Calculations with PBEsol in GPAW are used to search 13 crystals of space group R3 that contain oxygen. The target is a band gap of 2.530 eV, with a tolerance of 0.100 eV. One candidate is calculated at a time. The structures used here come from an earlier relaxation with r2SCAN. Each candidate is listed with its mean atomic mass, which is known beforehand.

<table>
<tr><th>candidate</th><th>mean atomic mass (u)</th></tr>
<tr><td>MgTiZnSnO6</td><td>35</td></tr>
<tr><td>NaHf2BiO6</td><td>68</td></tr>
<tr><td>NaTi2BiO6</td><td>42</td></tr>
<tr><td>AlFeBi2O6</td><td>60</td></tr>
<tr><td>Mg2TiSnO6</td><td>31</td></tr>
<tr><td>TiAlBi2O6</td><td>59</td></tr>
<tr><td>TiZn2SnO6</td><td>39</td></tr>
<tr><td>LiTa2AgO6</td><td>57</td></tr>
<tr><td>AlGa2InO6</td><td>38</td></tr>
<tr><td>YSc2InO6</td><td>39</td></tr>
<tr><td>Mg2TiSiO6</td><td>22</td></tr>
<tr><td>Li2TaNbO6</td><td>38</td></tr>
<tr><td>AlCoBi2O6</td><td>60</td></tr>
</table>

For crystals of space group R3 that contain oxygen, earlier results indicate that the mean atomic mass and the band gap tend to move in opposite directions. This informs which candidate to try.

A first calculation, for TiAlBi2O6, gives a band gap of 0.000 eV.

The value is too low. A lower mean atomic mass is called for, so Mg2TiSnO6 comes next (31 u). The result is 3.145 eV.

The last two results define a straight line. It reaches the target at a mean atomic mass of about 36 u. Among those left, MgTiZnSnO6 is closest, at 35 u, and gives 2.745 eV.

This is too high. The next candidate should have a higher mean atomic mass. We take AlGa2InO6, with a mean atomic mass of 38 u. It gives 2.561 eV.

The result matches the target of 2.530 eV. This crystal is the one sought.